The question is which of 13 crystals that contain cobalt has a transverse speed of sound of 1.543 km/s, to within 0.060 km/s. To answer it, we calculate the transverse speed of sound candidate by candidate, using PET-OMat-S in UPET.

The table below lists the mean nearest-neighbour distance for each candidate, taken from earlier calculations.

```
candidate,structure,mean nearest-neighbour distance (Å)
VCo2,CdI2 type,2.488
HfCoPtSi2,Cmme,2.412
GaCoAgAu,P4mm,2.607
Co2NiCu4Pt,P4mm,2.517
Fe2CoPd,Cmmm,2.469
CoAg2Au,Pmm2,2.805
Mn2CoNi,P4/mmm,2.493
ScTaMnCo,P4mm,2.640
Na2CoRuO4,C2/m,2.120
In2CoCu,Heusler,2.754
MnFe2Co3P3,Amm2,2.220
CoNi2Cu,R3m,2.469
CoPd2Pt,P2/m,2.726
```

Here is a helpful pattern from earlier results: among crystals that contain cobalt, the transverse speed of sound mostly falls as the mean nearest-neighbour distance rises. So we let the mean nearest-neighbour distance guide our choice. For VCo2, the first one we try, the transverse speed of sound is 1.942 km/s. To bring the value down, we go to a crystal with a larger mean nearest-neighbour distance: ScTaMnCo, at 2.640 Å. This gives 2.720 km/s. The value for ScTaMnCo went the wrong way, even though its mean nearest-neighbour distance suggested otherwise. So the mean nearest-neighbour distance is not all that counts, and we continue. Since the result is too high, the next candidate should have a larger mean nearest-neighbour distance. We take CoAg2Au (2.805 Å) and get 1.565 km/s. We have found our crystal, so the search is finished.